Search over pressure for KLaCr2O6 (P4/mmm). Target density: 5.676 g/cm³ ± 0.010 g/cm³. Method r2SCAN, program unnamed. The available settings are 0, 2, 4 and 8 GPa, and no others can be run.

The starting run, at 0 GPa, yields 5.617 g/cm³. Current result: too low. Because pressure raises the density, 4 GPa is the setting to try next. The run gives 5.728 g/cm³. The last two runs put the target at about 2.1 GPa on a straight line. The closest setting, 2 GPa, gives 5.673 g/cm³. Close enough to the target of 5.676 g/cm³. Search finished.